**The density across crystals that contain titanium and how to locate a target value**

We have 11 crystals that contain titanium and want one with a density of 5.55 g/cm³, give or take 0.20 g/cm³. The density is calculated with MACE-MPA-0, using MACE 0.3.16, for one crystal at a time.

To guide the search we use the mean atomic mass, already known for each candidate and listed below.

```
candidate   structure  mean atomic mass (u)
CaTiO3           Pnma                 27.19
Hf4TiO10         C2/m                 61.45
TiW3Si2C6        P31m                 60.64
TiCrN2         P4/nmm                 31.97
ZrTiCN         P4/mmm                 41.28
TiNb2GeC4        P3m1                 44.29
ZrTiGe          P-62m                 70.57
Ti6CrAlC4       P-6m2                 34.52
TiNbWC3          P3m1                 60.11
Ba3Zr2TiO9     P4/mmm                 52.42
ZrTiO4          F-43m                 33.85
```

For crystals that contain titanium, earlier results give a useful rule: the mean atomic mass and the density mostly rise together, so a higher mean atomic mass points to a higher density. We let this guide the search.

The search starts at CaTiO3, and the density we obtain is 3.94 g/cm³. To bring the result up, we pick a crystal with a higher mean atomic mass, namely Ti6CrAlC4 at 34.52 u. The calculation gives 4.58 g/cm³. The linear estimate gives a mean atomic mass of about 45.63 u. The nearest candidate left is TiNb2GeC4, whose mean atomic mass is 44.29 u, and its result is 5.60 g/cm³. This result agrees with 5.55 g/cm³ within the tolerance, and the search ends with this crystal after three runs.